We want the pressure at which GeBiSbSe4 (I-4m2) has a lattice parameter c of 11.42 Å, with a tolerance of 0.03 Å. Each run is a PET-OMat-S calculation in UPET. Only the following settings can be used in a run: 0, 1.5, 3, 4.5 and 6 GPa.

We start at 0 GPa. The result is 11.47 Å. At this point the result is too high. It is known that pressure usually shortens the lattice parameters. Applying this, the next setting is 3 GPa, and the run gives 11.23 Å.

The target lies between the results at 0 GPa and 3 GPa. So the next run is at 1.5 GPa, which lies between them. It gives 11.34 Å. Here the search stops without success. The closest result is 11.47 Å, from 0 GPa. It is one of two neighbouring settings, 0 GPa and 1.5 GPa, whose results lie on either side of the target of 11.42 Å. Neither is within the tolerance. A straight line between these two results meets the target at about 0.6 GPa.